The aim here is to find the share of Se replaced by Te at which PbSe (rock salt) attains a Poisson's ratio of 0.2629, to within 0.0006. The Poisson's ratio is computed with r2SCAN in VASP. Calculations are available only at the following settings: 0, 25, 50, 75 and 100 %.

At 25 %, the initial run returns 0.2618.

Being below the target, this result calls for a second run to fix the direction. At 50 %, the value is 0.2574.

The direction of that step was wrong. Trying 0 % on the other side instead, the result is 0.2646.

The settings 0 % and 25 % are neighbours in the available range, and the target of 0.2629 lies between their results, yet neither result falls within the tolerance. The closest is 25 %, with 0.2618. A straight line between the two results would reach the target at about 15 %.